The aim is to find the strain along [11-20] under uniaxial stress at which Ca2PI (R-3m) has a volume per atom of 28.87 Å³, to within 0.03 Å³. Calculations were carried out with PBE+D3(BJ) in CP2K 2026.2. The setting may take the values -1.2, 0, +1.2 and +2.4 % and no others.

A first calculation at 0 % gives a value of 28.50 Å³.

The result up to this point is too low. Given that stretching a crystal usually gives it more volume, the setting +2.4 % is taken next, and it gives 28.85 Å³. As this lies within the tolerance around the target value, 28.87 Å³, the search stops here after two runs.